Density of YPtSb (half-Heusler) as a function of share of Y replaced by Lu

For YPtSb (half-Heusler), the share of Y replaced by Lu is adjusted until the calculated density lies within 0.10 g/cm³ of 11.20 g/cm³. All runs use LDA in GPAW. Runs can be performed at 0, 25, 50, 75 and 100 %, and at no other setting.

The first run, at 25 %, gives 10.57 g/cm³. The value is below the target. To find which way the setting must move, a second run is made at 50 %, which gives 11.21 g/cm³. The result lies within the tolerance, so the search ends here. By interpolation, the setting for exactly 11.20 g/cm³ is about 49.6 %.